The aim of this search is to identify, among 8 crystals of four elements, one whose mean nearest-neighbour distance equals 2.5466 Å to within 0.0300 Å. Each candidate was calculated individually with VASP 6.6.1 at the PBEsol level. The candidates and their known mean atomic mass are as follows.

| candidate | structure | mean atomic mass (u) |
|---|---|---|
| TiNb2Co8Mo | P3m1 | 66.76 |
| ScGa2InN4 | P3m1 | 44.41 |
| Sr3CaBr2N2 | Pm | 61.34 |
| K2WI3Br3 | R3m | 98.05 |
| LaSc2BiO6 | R32 | 53.38 |
| YGaBN3 | P3m1 | 35.24 |
| Hf2TiCN2 | P-3m1 | 74.15 |
| NaLaZr2O6 | Pmm2 | 44.03 |

Previous results for crystals of four elements show a general tendency for the mean nearest-neighbour distance to be larger when the mean atomic mass is higher, and candidates were chosen with this in mind.

Starting with NaLaZr2O6, the calculated mean nearest-neighbour distance is 2.1268 Å.

This is too low, so a crystal with a higher mean atomic mass was chosen next: Hf2TiCN2, with a mean atomic mass of 74.15 u. It gives 2.2106 Å.

Being below the target, this result points to a higher mean atomic mass. K2WI3Br3, with 98.05 u, was therefore calculated next and gives 2.8387 Å.

Although the rule guiding the search, combined with the results of three runs, indicates that the desired crystal should have a mean atomic mass of between 74.15 u and 98.05 u, none of the candidates still to be tried lies in that range, and the search therefore ends here. The value closest to the target of 2.5466 Å was 2.8387 Å, for K2WI3Br3.